The aim is to find the biaxial strain in the (110) plane at which the mean nearest-neighbour distance of GaAs (zinc blende) reaches 2.439 Å, to within 0.002 Å. Calculations with r2SCAN in GPAW are used for this. The available settings are limited to -1.2, 0, +1.2 and +2.4 %.

At 0 %, the first result is 2.459 Å. Current value: too high. As stretching a crystal usually moves its atoms apart, the search turns to -1.2 %, which returns 2.438 Å. The result is close enough to the target, and no further runs are needed. Interpolation between the runs puts exactly 2.439 Å at about -1.14 %.